# Searching sheets that contain oxygen for a chosen electron affinity

Using rev-vdW-DF2 in Quantum ESPRESSO, we calculate the electron affinity of 11 sheets that contain oxygen one at a time until one reaches 2.5 eV, within 0.1 eV. The band gap of every candidate is already known from earlier calculations and is collected below.

```
candidate,form,band gap (eV)
WMoBr4O4,2 layers,0.94
SnPbCl2O2,single layer,2.10
CdH2O2,single layer,2.14
V2PbO6,2 layers,1.98
Mg2H2O3,2 layers,2.54
CdPb3O4,2 layers,1.35
Pb3SO6,2 layers,2.86
BiIO,single layer,1.46
SnPb2O3,2 layers,1.38
B2O3,3 layers,4.83
SnO,5 layers,0.36
```

The choice of candidates is guided by earlier results for sheets that contain oxygen, in which a larger band gap usually came with a smaller electron affinity. The first candidate is CdPb3O4, and its electron affinity comes out as 2.9 eV. Being above the target, this result leads us to BiIO, which has a larger band gap of 1.46 eV. The calculation returns 5.0 eV. For BiIO, the value moved the wrong way despite its band gap, which shows that other factors play a part. The search goes on. Since the value is too high, we move to a crystal with a larger band gap, namely Pb3SO6 at 2.86 eV. Its result is 3.8 eV. Fitting a straight line to the last two results places the target at a band gap of about 4.38 eV. Among those left, B2O3 with 4.83 eV comes closest, and the calculation returns 2.5 eV. Since this result falls within the tolerance, this is the crystal that was sought, found after four runs.